In this example, runs with PBEsol in VASP 6.6.1 are made at different settings of pressure until the mean nearest-neighbour distance of NiCu2Ag3Sn2 (R3m) lies within 0.0040 Å of 2.5474 Å. For this question, the available settings are 0, 4, 8, 12 and 16 GPa only.

Starting at 0 GPa, the calculation gives 2.6368 Å. Result so far: too high. Physical basis for the next step: pressure usually brings the atoms closer together. Next setting: 8 GPa, giving 2.5858 Å. The last step went in the right direction but not far enough. The next run is at 16 GPa, further on, and gives 2.5475 Å. The target is reached within the tolerance after three runs, and the search ends here.